Finding the biaxial strain in the (001) plane that gives W3MoO12 (I4mm) its target in-plane stress

This memo tracks a search: for W3MoO12 (I4mm), what biaxial strain in the (001) plane brings the in-plane stress to 5.1 GPa within 1.0 GPa? Each run uses SevenNet-l3i5 in SevenNet 0.13.0. Keep in mind that the calculations can only be done at -2.4, -1.2, +1.2 and +2.4 %.

Starting point: -1.2 %, which gives -5.2 GPa. So far the result is too low. We know that more stretching needs more tensile stress, so that points to +2.4 % as the next setting. It gives 10.6 GPa. A linear estimate from the last two points puts the target near +1.1 %, so we run the closest setting, +1.2 %, and get 5.4 GPa. The search ends here, since this is within the tolerance. Total: three runs.